Search among 9 crystals that contain cobalt for a density of states near the Fermi level of 1.24 states/eV per atom, within 0.02 states/eV per atom. Each candidate is calculated separately with PW91, using FLEUR MaX-R8.1. Before these calculations, the structures were relaxed with PBE. The table below gives the known mean atomic mass of each candidate.

```
candidate           mean atomic mass (u)
CoAg (WC type)                      83.4
CoRuSi4 (R-3m)                      45.4
FeCo3 (Cu3Au type)                  58.2
FeCoNi3Pt3 (Pmm2)                  109.5
FeCoB (Fmmm)                        41.9
Cd2Co6CN (P4/mmm)                   60.4
Co3Rh2Ru (P3m1)                     80.6
Mn2Co2N (Cmmm)                      48.3
Co2NiRu3 (P-3m1)                    80.0
```

For crystals that contain cobalt, earlier results indicate that the density of states near the Fermi level is mostly higher where the mean atomic mass is higher. The choice of candidates follows this trend.

1. The first candidate is FeCo3. Its density of states near the Fermi level comes out at 1.03 states/eV per atom.
2. To raise the result, Co2NiRu3 is taken next, with a higher mean atomic mass of 80.0 u. It gives 1.36 states/eV per atom.
3. The last result is too high, so the next candidate has a lower mean atomic mass: Cd2Co6CN, with 60.4 u. It gives 1.03 states/eV per atom.

The search ends without a match. From the results so far and the rule that guided the search, the wanted crystal should have a mean atomic mass between 60.4 u and 80.0 u, but none of the untried candidates falls in that interval. The closest result was that of Co2NiRu3, at 1.36 states/eV per atom.